To settle which strain along [001] under uniaxial stress yields a Fermi velocity of 7.955 ×10⁵ m/s for Ir (fcc), within 0.020 ×10⁵ m/s, a series of PBEsol calculations was run in the unnamed code. Runs are available at 0, +1.2, +2.4 and +3.6 % and at no other settings.

The first run, at 0 %, gives 8.101 ×10⁵ m/s.

The search began at the edge of the range, where the result turned out too high. That narrowed the options to settings on one side only, and the following run, with +1.2 %, gives 8.018 ×10⁵ m/s.

Fitting a straight line to the last two points puts the target near +2.1 %. At +2.4 %, the nearest setting available, the result is 7.913 ×10⁵ m/s.

No available setting delivers the target of 7.955 ×10⁵ m/s within the tolerance. It lies between the results of the neighbouring settings +1.2 % and +2.4 %, of which +2.4 % is closer at 7.913 ×10⁵ m/s. Drawing a straight line between those two results suggests the target would be met at around +1.9 %.